# Setting the band gap of MgZnO2 (P3m1) by thickness of a film with (11-20) faces

Which thickness of a film with (11-20) faces gives MgZnO2 (P3m1) a band gap of 2.619 eV? A deviation of up to 0.007 eV is accepted. The band gap is calculated with r2SCAN in VASP. Calculations can be done for 4.9, 6.5, 8.2 and 9.8 Å and for no other setting.

We start at 6.5 Å and get 2.729 eV. The result lies above the target. Which way to move is not yet clear, so a second run follows at 4.9 Å. It gives 2.731 eV. The last step went the wrong way. So we try 8.2 Å, on the other side, and get 2.624 eV. Close enough to the target of 2.619 eV. The search ends after three runs.

All runs described above appear below, in order.

```
thickness (Å)  band gap (eV)
6.5                    2.729
4.9                    2.731
8.2                    2.624
```